# A crystal with a set mean nearest-neighbour distance, chosen from crystals that contain titanium

The task is to find, among 9 crystals that contain titanium, a crystal whose mean nearest-neighbour distance lies within 0.03 Å of 2.60 Å. Candidates are calculated one after the other with PET-MAD-S 1.6 in UPET 0.3.1. Each candidate's mean atomic mass is known beforehand and is shown in the following table.

```
candidate	structure	mean atomic mass (u)
Ti3Pd	Pm-3n	63
TiVSiGe	Pm	50
Ti4CN	Cmmm	36
HfTiSiGe	Pmmm	82
HfTiSi2	Pmmm	71
HfTi2CN2	C2/c	52
TiTa	Pmmn	114
Hf3TiO8	I-42m	59
HfTi	Cm	113
```

Among crystals that contain titanium, a higher mean atomic mass has mostly gone with a larger mean nearest-neighbour distance in earlier results, and the search uses this as a guide.

The first result is that of HfTi: 2.98 Å. The result lies above the target. The next candidate therefore has a lower mean atomic mass: HfTiSiGe, at 82 u, which gives 2.63 Å. This matches the target of 2.60 Å, so the search stops with this crystal.